Target: a density of 12.066 g/cm³ ± 0.040 g/cm³ for Ta2GeTe (Imm2). Setting varied: biaxial strain in the (010) plane. Method: PBE in CP2K 2026.2. Runs are available only at -3, -1.5, 0, +1.5 and +3 %.

Run 1 at 0 %: 11.802 g/cm³. The current value is too low, and stretching a crystal usually lowers its density. This points to -3 % as the next setting. It gives 12.163 g/cm³. The last two results, joined by a straight line, point to about -2.2 %. We run the nearest available setting, -1.5 %, and obtain 11.983 g/cm³. The available settings do not reach 12.066 g/cm³ within the tolerance. It lies between the results for -3 % and -1.5 %, which are neighbours. -1.5 % is nearest, with 11.983 g/cm³. By linear interpolation, the target corresponds to about -2.2 %.